Among 13 crystals of two elements, one with a maximum zone-centre phonon frequency without LO shift of 191.7 cm⁻¹ (tolerance 20.0 cm⁻¹) is sought. Candidates are calculated one after the other with SevenNet-l3i5 in SevenNet 0.13.0.

For each candidate, the volume per atom is already known from previous calculations. The values are:

| candidate | volume per atom (Å³) |
|---|---|
| NbAl (P4/mmm) | 16.8 |
| Mo6C5 (C2/m) | 11.3 |
| CoCu (Cmmm) | 11.3 |
| Ni2Ge3 (P-3m1) | 14.7 |
| MoSi2 (P6_222) | 13.6 |
| ZrAl (P4/mmm) | 19.4 |
| MgAu (CsCl type) | 18.1 |
| YIn3 (Cu3Au type) | 25.2 |
| Th2Tl (I4/mcm) | 31.3 |
| HfC (rock salt) | 12.6 |
| CrH2 (fluorite) | 5.8 |
| Au2Se3 (Fdd2) | 24.7 |
| MnCu3 (Cu3Au type) | 12.6 |

For crystals of two elements, previous results indicate that the maximum zone-centre phonon frequency without LO shift is mostly lower where the volume per atom is larger. This trend is used to choose candidates.

We start with NbAl, which gives 256.2 cm⁻¹.

That is above the target, so we choose MgAu, whose volume per atom of 18.1 Å³ is larger. It gives 190.3 cm⁻¹.

This is the crystal that was looked for, so the search ends here.